ZnCdSn2O6 (R3): setting the density by adjusting the strain along [0001] under uniaxial stress

To find the strain along [0001] under uniaxial stress at which ZnCdSn2O6 (R3) has a density of 6.50 g/cm³ (within 0.01 g/cm³), I did a series of PBE runs with SIESTA. I should mention that I'm limited to 0, +1.2, +2.4 and +3.6 %, and runs at any other setting aren't possible.

The first run, at 0 %, gave 6.60 g/cm³. So far the value had come out too high. As stretching a crystal usually lowers its density, the sensible next step was +1.2 %, and that run gave 6.55 g/cm³. Fitting a straight line to the last two runs points to about +2.4 %. The run at +2.4 %, as close to that as the settings allow, gave 6.50 g/cm³. That falls within the tolerance, so no further runs were needed.